The question is at which strain along [010] under uniaxial stress the volume per atom of Mg2PN3 (Cmc2_1) reaches 10.760 Å³, within 0.009 Å³. Calculations with r2SCAN in VASP provide the answer. Calculations are available only at -2.4, -1.2, 0, +1.2 and +2.4 %, so the search is confined to these settings.

Starting at 0 %, the calculation gives 10.718 Å³. It is known that stretching a crystal usually gives it more volume. As the result so far was too low, the search continued with +2.4 %, yielding 10.808 Å³. A linear estimate based on the two most recent runs places the target near +1.1 %, so the next calculation is made at +1.2 %, the closest available setting. It yields 10.762 Å³. This is close enough to the target of 10.760 Å³, and the search ended after three runs.